This entry documents a search for the strain along [100] under uniaxial stress at which BaSrSb4O12 (P2/m) attains a band gap of 2.76 eV (tolerance 0.01 eV), using vdW-DF2 in SIESTA 5.4.2. The geometries used here were obtained from an earlier relaxation with PBEsol. Results exist for the settings 0, +0.75, +1.5 and +2.25 % only. Intermediate settings were not computed.

The first run, at 0 %, gives 2.85 eV.

The search began at the end of the range of settings. That result exceeded the target, which leaves settings in only one direction. Accordingly, +0.75 % followed, with a result of 2.81 eV.

A straight line through the last two runs reaches the target at about +1.69 %. The nearest available setting is +1.5 %, which gives 2.76 eV.

This value lies within the tolerance of the target, and the search stops after three runs.